Finding the biaxial strain in the (0001) plane that sets the volume per atom of MoSe2 (R3m)

We seek the biaxial strain in the (0001) plane that brings the volume per atom of MoSe2 (R3m) to 19.0 Å³. The tolerance is 0.1 Å³. Calculations use LDA in GPAW. Calculations are available only at -1, 0, +1 and +2 %.

A first run at 0 % yields 19.3 Å³.

So far the value is too high. The next setting is -1 %, chosen because stretching a crystal usually gives it more volume. It gives 19.0 Å³.

The target is reached within the tolerance. In total, two runs were made.